Which of 8 crystals of space group R3m has a lattice thermal conductivity at 300 K of 5.13 W/(m K), within 0.30 W/(m K)? We calculate the lattice thermal conductivity at 300 K for one candidate at a time, with PET-OMat-S+D3(BJ) in UPET. The transverse speed of sound of each candidate is known from earlier calculations:

```
candidate  transverse speed of sound (km/s)
Ga7Sb3As4                               2.5
Ga4In3As7                               2.3
In7Sb3As4                               1.9
ScAlIn2N4                               4.2
Al7Sb3As4                               2.9
Ga4In3Sb7                               1.9
Zn2HgS3                                 2.2
Zn3CdSeS3                               2.4
```

Among crystals of space group R3m, a higher transverse speed of sound has mostly gone with a higher lattice thermal conductivity at 300 K in earlier results, and the choice follows this.

Run 1, Ga4In3As7: 11.61 W/(m K). Above target. The next candidate, In7Sb3As4, has a lower transverse speed of sound of 1.9 km/s and gives 5.31 W/(m K). This crystal is therefore the one looked for. Search complete after two runs.